**The hunt for a set bulk modulus among crystals of space group I-43m**

Among 8 crystals of space group I-43m, the aim is one with a bulk modulus of 24.55 GPa, give or take 0.20 GPa. The bulk modulus is calculated with PBEsol in VASP for one candidate after another. Earlier calculations already give the formation energy of each candidate, as the table shows.

| candidate | formation energy (eV/atom) |
|---|---|
| Na3VSe4 | -0.865 |
| Na3BiSe4 | -0.610 |
| Na3SbTe4 | -0.481 |
| Na3AsS4 | -0.771 |
| Na3PSe4 | -0.740 |
| Na3AsSe4 | -0.676 |
| K3SbTe4 | -0.619 |
| Na3SbSe4 | -0.704 |

Among crystals of space group I-43m, a higher formation energy has mostly gone together with a lower bulk modulus in earlier results, and that pattern guides the search.

A calculation for Na3SbTe4 opens the search and yields 19.05 GPa.

Below the target, then. Next in line is K3SbTe4, chosen for its lower formation energy of -0.619 eV/atom, and it gives 13.15 GPa.

The rule of thumb fails for K3SbTe4, whose result moves away from the target. Something besides formation energy matters, so more candidates follow. Since the value is below the target, Na3VSe4 follows, its formation energy of -0.865 eV/atom being lower. It returns 24.41 GPa.

This is the crystal the search was looking for, found after three runs.